The question here is at which pressure the lattice parameter a of MgZn2O3 (P3m1) reaches 3.2207 Å, within 0.0020 Å. We answer it with PBE calculations in GPAW. The choice is limited to 0, 2, 4 and 6 GPa. Runs at other settings are not possible.

The first run, at 0 GPa, gives 3.2686 Å. The result so far is too high, and pressure usually shortens the lattice parameters. On that basis the search continues with 4 GPa, which returns 3.2365 Å. The last two points, joined by a straight line, suggest about 6.0 GPa. We take the nearest available setting, 6 GPa, which gives 3.2219 Å. That is within tolerance: 6 GPa gives 3.2219 Å, against a target of 3.2207 Å.